This entry follows a search among 8 crystals that contain titanium for a density of 7.453 g/cm³, to within 0.100 g/cm³. Each candidate was calculated in turn with optB88-vdW in SIESTA.

Below are the candidates with their mean atomic mass, a property known in advance.

| candidate | structure | mean atomic mass (u) |
|---|---|---|
| KLaHfTiO6 | Pmm2 | 50 |
| TiIrSb | half-Heusler | 121 |
| ZrTi2TaSi4 | Cmmm | 60 |
| TiAlCu2 | P4mm | 50 |
| TiRu | CsCl type | 74 |
| Ti3Ni3SiGe2 | P-6 | 55 |
| TiMoCN | P4/mmm | 42 |
| LiTiS2 | R-3m | 30 |

For crystals that contain titanium, previous calculations suggest a simple rule: where the mean atomic mass is higher, the density is mostly higher. The next candidate is picked accordingly.

1. First in line is LiTiS2. Its density is 3.070 g/cm³.
2. Too low, so we looked for a higher mean atomic mass. The choice is TiRu, whose mean atomic mass is 74 u, and the result is 8.433 g/cm³.
3. A linear estimate from the last two results points to a mean atomic mass near 66 u. The closest remaining candidate is ZrTi2TaSi4, at 60 u, which yields 6.150 g/cm³.

After three runs, the search stops without a match. Going by the results so far and the rule that guided the search, the crystal we want should have a mean atomic mass between 60 u and 74 u, but none of the candidates not yet computed falls in that range. The closest result came from TiRu, at 8.433 g/cm³.